PBEsol calculations in the unnamed code, one candidate at a time, are used to find which of 10 crystals of three elements reaches a maximum zone-centre phonon frequency without LO shift of 391 cm⁻¹ within 30 cm⁻¹. Known values of mean atomic mass for all candidates are given below.

```
candidate  structure  mean atomic mass (u)
Ti2AlAg       I4/mmm                 57.65
HfMoSi          P3m1                100.84
In2CuAg        P-3m1                100.26
Cd5S4O         I-4m2                 70.63
TaNbSi2        P-6m2                 82.51
TiTaAl2       P4/mmm                 70.70
Ba3SeS2        P-3m1                 92.51
Ag5BrCl4      I4/mmm                 76.11
Na2MoO4       spinel                 29.42
Li4PH         I4_1/a                  9.96
```

Guided by earlier results, in which crystals of three elements with a higher mean atomic mass mostly show a lower maximum zone-centre phonon frequency without LO shift, the search proceeds accordingly.

1. The first candidate, Ag5BrCl4, gives 193 cm⁻¹.
2. Too low. A lower mean atomic mass is needed, so Ti2AlAg (mean atomic mass 57.65 u) is calculated, giving 325 cm⁻¹.
3. The value is too low. Na2MoO4, with a lower mean atomic mass (29.42 u), gives 896 cm⁻¹.

The search ends without a match. The results so far and the guiding rule place the wanted mean atomic mass between 29.42 u and 57.65 u, but no untried candidate falls in this interval. The closest result is that of Ti2AlAg, at 325 cm⁻¹.